For BN (P6_3/mmc), the strain along [11-20] under uniaxial stress is sought at which the minimum direct gap equals 3.375 eV to within 0.004 eV. The runs are done with GFN1-xTB in tblite 0.8.0. Runs are available only at -2.4, -1.6, -0.8 and 0 %.

The first run, at 0 %, gives 3.349 eV. Run one, at the end of the available range, fell short of the target. This left settings on a single side only. The next choice was -0.8 %, with a result of 3.373 eV. This lies within the tolerance of the target, so the search ends.